### Biaxial strain in the (110) plane as a handle on the volume per atom of YN (rock salt)

For YN (rock salt), we want the biaxial strain in the (110) plane that gives a volume per atom of 14.24 Å³ within 0.03 Å³. Calculations with LDA in SIESTA 5.4.2 settle this. The set of possible settings is limited to -1.6, -0.8, 0, +0.8 and +1.6 %.

The first run, at 0 %, gives 14.06 Å³. Our value is too low. It is known that stretching a crystal usually gives it more volume. Following that, we try +1.6 % and obtain 14.40 Å³.

A straight line through the two latest results hits the target at about +0.85 %. The closest setting is +0.8 %, with a result of 14.23 Å³. This result is close enough to 14.24 Å³, so we stop here.